Finding a given Fermi velocity within crystals that contain bismuth

The aim is to find, among 8 crystals that contain bismuth, one with a Fermi velocity of 3.63 ×10⁵ m/s, within 0.20 ×10⁵ m/s. Candidates are calculated one by one with PBE+D3(BJ) in the unnamed code. Earlier calculations provide these volumes per atom for the candidates:

```
candidate          volume per atom (Å³)
BiI (P6_3/mmc)                    45.69
PdBi2 (I4/mmm)                    24.05
In2BiSb (P4mm)                    28.49
BiI (zinc blende)                 51.38
Zn2BiBr (R3m)                     30.45
Cd2BiCl (R3m)                     34.24
AuBiS2 (P3m1)                     26.32
BiI (rock salt)                   36.57
```

Among crystals that contain bismuth, earlier results link a larger volume per atom to a lower Fermi velocity in most cases. The search uses this.

1. For AuBiS2, the first candidate, the Fermi velocity comes out as 4.93 ×10⁵ m/s.
2. The value exceeds the target, which points to a larger volume per atom. In2BiSb, with 28.49 Å³, gives 6.12 ×10⁵ m/s.
3. For In2BiSb, the result moved away from the target. The volume per atom is only a rough guide, and another candidate comes next. A larger volume per atom should lower the result, so Cd2BiCl (34.24 Å³) follows and gives 3.75 ×10⁵ m/s.

This crystal fits the target, and no further candidates are needed.